The search covers 12 crystals that contain nitrogen, looking for a band gap of 1.0 eV with a tolerance of 0.1 eV. Each candidate is calculated separately with LDA in the unnamed plane-wave code.

The search can draw on the mean atomic mass, which is known for every candidate:

| candidate | mean atomic mass (u) |
|---|---|
| Ga3AlN4 (P-43m) | 37 |
| Cu3N (ReO3 type) | 51 |
| Sr2TaNO3 (Immm) | 60 |
| Ta2N (CdI2 type) | 125 |
| Ta8N9 (F-43m) | 93 |
| GaAlN2 (P1) | 31 |
| Hf2N2O (Cc) | 80 |
| SrTaNO2 (Pmc2_1) | 63 |
| KCSN (Pbcm) | 24 |
| Mg2NbN3 (C2/m) | 31 |
| C3N4 (R3m) | 13 |
| ZrN2 (I4_1/amd) | 40 |

The choice is guided by earlier results for crystals that contain nitrogen: in these, a higher mean atomic mass mostly comes with a smaller band gap. For Ta2N, the first candidate, the result is 0.0 eV. With the result below the target, the search moves to a lower mean atomic mass and takes Ta8N9 (93 u), which gives 0.0 eV. A value that is too low calls for a lower mean atomic mass, so SrTaNO2, whose mean atomic mass is 63 u, is calculated next, giving 1.0 eV. With this result the crystal sought is found, and no further candidates are examined.